This section looks for a crystal among 12 crystals of space group I-4m2 whose elastic constant C33 is 186.1 GPa, give or take 8.0 GPa. Candidates are calculated one by one with PET-MAD-S 1.6 in UPET. For reference, the following table lists the volume per atom of each candidate, taken from earlier calculations.

```
candidate	volume per atom (Å³)
Zn3Te2Se	26.53
Cd3SeS2	26.46
AlB2N3	7.27
Mg2Zn2HgSe5	25.47
Ga2InSb2N	23.54
Sc2SnSe4	25.27
Si5Ge2C3	13.80
AlGa2As3	22.86
Si3Ge5Pb2	25.24
AlCuAu2	15.23
AlIn2SbP2	26.50
AlIn2P3	23.86
```

For crystals of space group I-4m2, a larger volume per atom has mostly gone along with a lower elastic constant C33 in earlier results. That trend guides which candidate to try.

1. We begin with Si5Ge2C3, whose elastic constant C33 comes out as 269.1 GPa.
2. The last result is too high, which points to a crystal with a larger volume per atom. For AlCuAu2, with 15.23 Å³, we get 190.1 GPa.

That settles it: this is the crystal the search set out to find.